This search looks for the biaxial strain in the (0001) plane that brings the volume per atom of AlBO3 (R-3c) to 8.271 Å³ within 0.030 Å³. All runs use PBEsol in VASP 6.6.1. At present, the calculations can be carried out at -3, -1.5, 0, +1.5 and +3 % only.

Starting at +1.5 %, the calculation gives 8.114 Å³. The value so far is too low. Because stretching a crystal usually gives it more volume, the next run uses +3 %, which gives 8.291 Å³. This lies within the tolerance, so the search ends here. Between the runs, an interpolation puts exactly 8.271 Å³ at about +2.83 %.